Goal of this workflow: a volume per atom of 14.437 Å³ (within 0.030 Å³) for Al3Cu3Ir2 (P-6m2), reached by adjusting the pressure. Each run is a PBE calculation in VASP 6.6.1. Calculations are possible at 0, 2, 4 and 6 GPa, and at no other settings.

Running at 0 GPa first, we obtain 14.817 Å³. So far the value is too high, and pressure lowers the volume per atom. That points to 2 GPa as the next setting, and it gives 14.629 Å³. From the last two runs, a linear estimate lands at about 4.0 GPa. The closest setting we have is 4 GPa. There the value is 14.454 Å³. Since the value is within the tolerance, the workflow stops at this point.